## Search among crystals that contain oxygen for a target volume per atom

Which of 10 crystals that contain oxygen has a volume per atom of 13.284 Å³, within 0.200 Å³? To answer this, I calculated the volume per atom of one candidate after another with PBE in VASP 6.6.1.

The following table lists the mean atomic mass of each candidate, which was known before the search.

| candidate | structure | mean atomic mass (u) |
|---|---|---|
| Ba2YTaO6 | Fm-3m | 64.1 |
| InHO2 | Pmn2_1 | 37.0 |
| SrCaRu2O6 | Imm2 | 42.6 |
| HfMoPb3O7 | I4mm | 84.0 |
| Ti3TaO8 | P2/m | 37.7 |
| HfTiPb2O6 | Fm-3m | 73.7 |
| ScPb2SbO6 | Fm-3m | 67.7 |
| Ca2Bi2O5 | P2_1/c | 64.2 |
| MgPbO3 | R3c | 55.9 |
| LaScO3 | I4/mcm | 46.4 |

Earlier results for crystals that contain oxygen show that those with a higher mean atomic mass mostly have a larger volume per atom. I used this to guide the choice of the next candidate.

Starting with ScPb2SbO6, I obtain 13.732 Å³.

Because this is too high, I picked Ba2YTaO6 next, with a lower mean atomic mass (64.1 u). The calculation yields 15.501 Å³.

The result for Ba2YTaO6 moved away from the target, contrary to the rule of thumb, so the mean atomic mass is clearly not the only factor. I continued the search from here. To bring the result down, I turned to SrCaRu2O6, which has a lower mean atomic mass of 42.6 u. Its result is 12.107 Å³.

The last two results, joined by a straight line, point to a mean atomic mass of about 50.1 u. Among those left, LaScO3 is closest, at 46.4 u. It yields 13.444 Å³.

This crystal is therefore the one I was looking for.